Which of 8 crystals of space group P3m1 that contain nitrogen has a transverse speed of sound of 3.82 km/s, within 0.10 km/s? Candidates are calculated one at a time, using r2SCAN in VASP 6.6.1. Earlier calculations supply the volume per atom for each candidate. The table below gives them.

```
candidate,volume per atom (Å³)
AlIn3As3N,23.6
AlB2PN2,9.6
ScGa2N3,12.5
AlBN2,8.2
ScAlGaN3,9.7
InBPN,13.9
GaB2PN2,9.8
Ga2InN3,12.8
```

Earlier results cover crystals of space group P3m1 that contain nitrogen. In these, the transverse speed of sound is mostly lower where the volume per atom is larger. The search uses this as a guide.

ScAlGaN3 is calculated first. It gives 5.34 km/s. The result is too high. Next is Ga2InN3, with a larger volume per atom (12.8 Å³). It gives 3.59 km/s. The linear estimate calls for a volume per atom near 12.4 Å³. The closest remaining candidate is ScGa2N3, with 12.5 Å³. The result is 3.63 km/s. The result is too low. Next is GaB2PN2, with a smaller volume per atom (9.8 Å³). It gives 5.21 km/s. The search is complete, with four runs made in total. It did not find the wanted crystal. Its volume per atom should be between 9.8 Å³ and 12.5 Å³, judging by the results and the search rule. The untried candidates all lie outside that range. ScGa2N3's result of 3.63 km/s was the closest.